In this exercise we look among 12 crystals of the Cu3Au type for one with a maximum zone-centre phonon frequency without LO shift of 218 cm⁻¹, within 7 cm⁻¹. The maximum zone-centre phonon frequency without LO shift is calculated for one candidate at a time with PBE in GPAW. Before starting, we gather the volume per atom of each candidate from earlier calculations in the following table.

```
candidate  volume per atom (Å³)
CrIr3                     13.89
Fe3Sn                     13.88
HfIr3                     15.58
Fe3Sb                     14.16
AlFe3                     12.26
AuPt3                     16.21
NiCu3                     11.71
FeIr3                     13.97
Al3Rh                     14.62
Ag3Pd                     17.10
Fe3Ge                     12.13
GaCu3                     12.80
```

Among crystals of the Cu3Au type, earlier results show that the maximum zone-centre phonon frequency without LO shift is mostly lower when the volume per atom is larger, which gives us a sensible order in which to test the candidates.

We start with FeIr3, whose maximum zone-centre phonon frequency without LO shift comes out as 180 cm⁻¹. Because the value is below the target, we look for a smaller volume per atom and take GaCu3 (12.80 Å³). Its result is 216 cm⁻¹. With this result the search is over, because this crystal is the one being sought.